We have 12 crystals of space group R-3m. We look for one with a band gap of 0.695 eV, within 0.100 eV. Each candidate is calculated separately with WC, using Quantum ESPRESSO. Before these calculations, the structures had been relaxed with PBEsol.

The mean atomic mass of each candidate is already known. It is listed below.

| candidate | mean atomic mass (u) |
|---|---|
| K4HgAs2 | 72.4 |
| Sr2CdHg4Sn | 151.1 |
| TiTaC2 | 63.2 |
| CoNiCu4 | 62.0 |
| GaCuO2 | 41.3 |
| NaAg4Bi2 | 124.6 |
| Y2Al3In3N8 | 44.7 |
| Zn2Al3GaO8 | 29.2 |
| CoCu | 61.2 |
| ScGaN2 | 35.7 |
| Y2AlIn2N5 | 50.4 |
| NaGaO2 | 31.2 |

Earlier results for crystals of space group R-3m show that those with a higher mean atomic mass mostly have a smaller band gap. We use this to choose the next candidate.

We start with NaAg4Bi2. The result is 0.000 eV. The value is below the target. The next candidate should have a lower mean atomic mass. We take K4HgAs2, whose mean atomic mass is 72.4 u. The result is 0.757 eV. This crystal is the one we were looking for.